Among 13 films that contain aluminium, I search for an ionisation energy of 7.12 eV within 0.04 eV, using PBE+D3(BJ) in CP2K for one candidate after another. Before these calculations, the structures were relaxed with PBE.

The table gives the band gap of each candidate, taken from earlier calculations.

```
candidate           crystal structure    film  band gap (eV)
AlGa2InP4(010)                     Cm   4.0 Å            2.0
Al2GaAsN2(100)                   P2_1  15.5 Å            1.6
Al2Ga2C3(11-20)                  R-3m   8.4 Å            0.9
AlGaO3(11-20)                     R-3   7.4 Å            2.2
Al3In2Sb4As(11-20)                R3m   4.4 Å            1.4
AlIn2As3(11-20)                  P3m1   6.4 Å            0.5
AlInSbN(11-20)                    R3m   3.9 Å            1.5
AlGaPN(11-20)                     R3m   5.3 Å            0.7
Al4GaAs5(11-20)                   R3m   4.1 Å            1.9
Al5P4N(100)                      Imm2   3.7 Å            2.2
Ga3AlAs4(010)                      Cm   4.1 Å            1.9
GaAlAs2(11-20)                    R3m   6.1 Å            0.3
Al2In3Sb3As2(100)                Imm2   4.4 Å            1.0
```

I chose candidates with this in mind: among films that contain aluminium, earlier results show that the ionisation energy is mostly higher where the band gap is larger.

1. I start with Al4GaAs5(11-20), whose ionisation energy comes out at 5.64 eV.
2. Since the value is below the target, I choose AlGaO3(11-20), whose band gap is larger at 2.2 eV. Its result is 7.14 eV.

With this result, the search is complete. This is the crystal I was after.